# Which of the sheets that contain molybdenum has the wanted minimum direct gap

The target is a minimum direct gap of 1.628 eV, within 0.010 eV. There are 8 sheets that contain molybdenum to choose from. Each is calculated in turn with PBE+D3(BJ) in VASP.

Earlier calculations give the mean nearest-neighbour distance of each candidate. The table lists these values.

| candidate | form | mean nearest-neighbour distance (Å) |
|---|---|---|
| Ta2Mo2O11 | 2 layers | 1.814 |
| WMo3S8 | single layer | 2.403 |
| W2Mo2Se3S5 | 2 layers | 2.433 |
| WMo2Se3S3 | single layer | 2.445 |
| MoAsF | single layer | 2.317 |
| W2MoSe2S4 | single layer | 2.433 |
| MoTeS | 3 layers | 2.502 |
| WMo2Se4S2 | single layer | 2.472 |

Among sheets that contain molybdenum, a larger mean nearest-neighbour distance mostly goes with a smaller minimum direct gap. This follows from earlier results and guides the search.

The first candidate is W2MoSe2S4. Its minimum direct gap comes out at 1.747 eV. The value exceeds the target. MoTeS, whose mean nearest-neighbour distance is larger at 2.502 Å, is calculated next. It gives 1.063 eV. A straight line through the last two points suggests a mean nearest-neighbour distance of about 2.445 Å. The candidate left that comes nearest is WMo2Se3S3, with 2.445 Å. It gives 1.664 eV. Since the value is too high, we move to a larger mean nearest-neighbour distance. The candidate is WMo2Se4S2 (2.472 Å), which gives 1.626 eV. This matches the target of 1.628 eV. The search stops with this crystal.